The task is to find which of 11 crystals that contain phosphorus comes to an effective electron mass of 0.063 mₑ, allowing 0.010 mₑ. The candidates are calculated with PBE in CP2K 2026.2, one at a time. The crystal structures used here had been relaxed beforehand with a different method, PBEsol.

The following table shows the minimum direct gap of the candidates, which is known from earlier calculations.

```
candidate,minimum direct gap (eV)
Si2P2O (Cmc2_1),1.552
Ga2InAs2P (I-4m2),0.398
GaBP2 (P-4m2),0.716
GaIn6P7 (R3m),0.513
Ga5SbAs2P2 (I-4m2),0.507
Al2InAsP2 (P3m1),1.145
Al2Ga3InAs4P2 (P1),1.031
K4CuAgP2 (C2/m),1.249
Al2AsP (R3m),2.242
GePN3 (Amm2),1.130
Al4In3As4P3 (R3m),0.862
```

Previous results for crystals that contain phosphorus indicate that the effective electron mass is mostly larger where the minimum direct gap is larger. This relation guided the search.

The first calculation is for Al4In3As4P3 and gives 0.090 mₑ.

Since the result is above the target, a crystal with a smaller minimum direct gap is chosen next. This is GaBP2, whose minimum direct gap is 0.716 eV, and it gives 0.252 mₑ.

Against the rule of thumb, GaBP2 gives a value further from the target. So the minimum direct gap is only a rough guide, and more candidates are tried. Since the result is above the target, a crystal with a smaller minimum direct gap is chosen next. This is Ga2InAs2P, whose minimum direct gap is 0.398 eV, and it gives 0.031 mₑ.

A linear estimate points to a minimum direct gap of about 0.444 eV. Among the remaining crystals, Ga5SbAs2P2 is closest (0.507 eV). For it, 0.047 mₑ is found.

This is too low, so the next candidate has a larger minimum direct gap: GaIn6P7, with 0.513 eV. It gives 0.065 mₑ.

This result is close enough to the target of 0.063 mₑ, so the search ends with this crystal after five runs.